**Search over pressure for a target lattice parameter b in CF4 (C2/c)**

Sought here is the pressure at which CF4 (C2/c) attains a lattice parameter b of 3.97 Å, within 0.02 Å, as calculated with r2SCAN+D3(BJ) in the unnamed code. For this search, the permitted settings are 0, 2, 4, 6 and 8 GPa and no others.

With the first setting, 0 GPa, the value is 4.21 Å. It is known that pressure usually shortens the lattice parameters. As the current value is too high, the next setting is 2 GPa, and it gives 3.98 Å. That is close enough to 3.97 Å, so the search stops after two runs.